For PtSn3SeS7 (R3m), runs with HSE06@PBE in GPAW 26.7.0 were used to locate the strain along [0001] under uniaxial stress that gives a minimum direct gap of 1.437 eV ± 0.004 eV. Structural relaxation was carried out separately, with PBEsol, before the properties were computed. Results exist for the settings -0.5, 0, +0.5 and +1 % only. Intermediate settings were not computed.

Starting at 0 %, the value obtained is 1.464 eV. The value is higher than required. A second run, at -0.5 %, is needed to see which way it changes, and it gives 1.436 eV. This is within the tolerance, and the search ends here. By interpolation between runs, the setting for exactly 1.437 eV is about -0.482 %.